Finding the right pressure for a target lattice parameter b of TaVO5 (P2_1/m)

Using r2SCAN in VASP, we search for the pressure that gives TaVO5 (P2_1/m) a lattice parameter b of 3.6646 Å, within a tolerance of 0.0050 Å. Keep in mind that the runs are limited to 0, 5, 10 and 20 GPa.

A first run at 0 GPa comes out at 3.7219 Å. So far the result is too high. We know that pressure usually shortens the lattice parameters. That points us to 5 GPa, and this run gives 3.6927 Å. Drawing a straight line through the last two results, we expect the target at about 9.8 GPa. At 10 GPa, the nearest setting we can use, the result is 3.6637 Å. That meets the target, so we stop after three runs.